For HgZnTe2 (I-42d), the minimum direct gap depends on the thickness of a film with (110) faces. We look for the setting that gives 1.22 eV, within 0.02 eV, using r2SCAN in the unnamed code. Runs can only be made at 6.7, 8.9, 11.1 and 13.4 Å.

The first run, at 11.1 Å, gives 1.31 eV.

That is too high. One run does not show which way to go, so a second run follows at 13.4 Å. It gives 1.21 eV. The result lies within the tolerance, so no further runs are needed.